Calculations with MACE-MPA-0 in MACE are used to answer one question: at which strain along [111] under uniaxial stress does MnNi (CsCl type) reach a mean nearest-neighbour distance of 2.50 Å, within 0.01 Å? Runs can only be made at -4.5, -3, -1.5 and 0 %.

We start at 0 %. The result is 2.54 Å. Here the result is too high. Since stretching a crystal usually moves its atoms apart, we can tell where to look rather than guess. The next run uses -1.5 %, and it yields 2.50 Å. That value is near enough to the target, so we stop after two runs.